# The in-plane stress of TaV2MoCN3 (P3m1) as a function of biaxial strain in the (0001) plane: work so far

The question for TaV2MoCN3 (P3m1) is at which biaxial strain in the (0001) plane its in-plane stress reaches 13.6 GPa, within 2.0 GPa. We answer it with r2SCAN calculations in the unnamed code. The available settings are -2.4, -1.2, +1.2 and +2.4 %, and any answer must come from this list.

A first run at −2.4 % yields −18.6 GPa. Our current value was too low. Physics helps here: more stretching needs more tensile stress. That fixes the side of the next setting, +1.2 %, and the run there gave 7.9 GPa.

Taking a straight line through the last two runs, we expect the target near +2.0 %. The run at +2.4 %, the nearest setting available, gives 14.8 GPa. The value is within the tolerance, and we stopped the search at this point, after three runs in total.